This search covers 10 crystals of space group I4/mmm that contain fluorine. The aim is a band gap of 3.65 eV, with a tolerance of 0.20 eV, and the band gap is computed with HSE06@PBE in GPAW for one candidate at a time. We did not relax the structures with the same method. They had been relaxed with PBEsol before these calculations.

The mean atomic mass is already known for each candidate and is listed in the table below.

```
candidate      mean atomic mass (u)
Rb4SrMgZn2F12                  40.6
Na3Cl2F                        26.5
Na5Li3F8                       18.0
Na2MgF4                        20.9
Cs2MgH2F2                      47.2
Ag5Cl4F                        70.0
Rb2HgF4                        63.9
K2MgF4                         25.5
CsBrF                          77.3
Rb2MgF4                        38.7
```

We let earlier results guide the search. For crystals of space group I4/mmm that contain fluorine, those with a higher mean atomic mass have mostly shown a smaller band gap.

The first candidate is Rb4SrMgZn2F12, and its band gap comes out as 7.19 eV.

The target lies lower, so we went to a crystal with a higher mean atomic mass: Ag5Cl4F, at 70.0 u, which gives 1.73 eV.

A straight line through the last two results puts the target at a mean atomic mass of about 59.7 u. Of the remaining candidates, Rb2HgF4 (63.9 u) comes nearest, and it gives 3.72 eV.

This crystal meets the target within the tolerance, so no further candidates were needed after three runs.